I looked for a crystal among 8 crystals that contain indium with a band gap of 1.0 eV within 0.1 eV, calculating one candidate at a time with RPBE in PySCF 2.15.1. The structures used here were relaxed beforehand with PBEsol.

The table gives the known mean atomic mass of each candidate.

```
candidate	mean atomic mass (u)
GaInSbAs (P3m1)	95
YGaIn4N6 (P-3m1)	58
In2SbP (P3m1)	96
In2PN (P4/mmm)	69
In2AuCl3 (P-3m1)	89
Pr3InN (Pm-3m)	110
In4AsP3 (R3m)	78
AlGaInN3 (P3m1)	42
```

Earlier results for crystals that contain indium point to a rule that holds for most of them: a higher mean atomic mass goes with a smaller band gap. The candidates were picked on that basis.

For Pr3InN, the first candidate, the result is 0.0 eV. Below the target. In2PN has a lower mean atomic mass, 69 u, and gives 0.0 eV. Since the value is too low, the next choice is AlGaInN3, whose mean atomic mass is lower at 42 u. The result is 1.0 eV. So this crystal is the one that was wanted, and no further candidates need to be checked.